**Search over share of C replaced by Ge for a target bulk modulus of C (diamond)**

Runs with PET-OMAD-S in UPET were carried out on C (diamond) to find the share of C replaced by Ge that gives a bulk modulus of 417.2 GPa, within 20.0 GPa. For this question, results can be obtained at 0, 25, 50, 87.5 and 100 % only.

A first run was made at 50 %, giving 177.4 GPa. As the value is too low and the direction could not yet be judged, a second run was carried out at 87.5 %. A value of 81.6 GPa was obtained. Since the last step moved away from the target, a run on the other side, at 0 %, was made and gave 424.0 GPa. The value is accepted, since it falls within the tolerance of the target. The search ends after three runs. Interpolation between the runs places the exact value of 417.2 GPa at about 1.4 %.